Which of these 11 crystals of space group C2/m reaches a Young's modulus of 64 GPa, within 9 GPa? We find out by running PET-OMat-S in UPET 0.3.1 on one candidate after another. From earlier calculations we already know the mean nearest-neighbour distance of each candidate:

| candidate | mean nearest-neighbour distance (Å) |
|---|---|
| FeNi4Pd2 | 2.504 |
| TiAl6Ni | 2.659 |
| Y5Al3N8 | 2.110 |
| La2AlFeO6 | 2.031 |
| TaNb3P4 | 2.496 |
| Ti3V3C2N4 | 2.040 |
| Sc2AlGaN4 | 2.138 |
| Na3InCo2O6 | 2.081 |
| ZrTa2CrW2 | 2.724 |
| Cs3LaLu2S6 | 2.928 |
| LiTl2Bi3Se6 | 2.979 |

We can use a trend from earlier results. For crystals of space group C2/m, the Young's modulus is mostly lower where the mean nearest-neighbour distance is larger.

1. Starting with Sc2AlGaN4, we get 286 GPa.
2. That is too high, so next we take a crystal with a larger mean nearest-neighbour distance: LiTl2Bi3Se6, whose mean nearest-neighbour distance is 2.979 Å. It gives 41 GPa.
3. By a linear estimate, the target should sit at a mean nearest-neighbour distance near 2.900 Å. So we try Cs3LaLu2S6, whose mean nearest-neighbour distance of 2.928 Å is closest, and obtain 58 GPa.

So this is the crystal we wanted, and the search ends here.